Using PBEsol in Quantum ESPRESSO 7.5, I searched for the biaxial strain in the (010) plane at which Si2GeO6 (C222) has a strain normal to the plane of -2.61 %, with a tolerance of 0.20 %. It should be said that runs could only be carried out at -2, -1, +1 and +2 %, and no intermediate settings were considered.

The first run, at +1 %, gives -1.24 %. It is known that a crystal that is stretched in a plane usually gets thinner across it. As the result up to this point was too high, this pointed towards +2 %, which gave -2.50 %. This is close enough to -2.61 % to meet the tolerance, and so the search ended.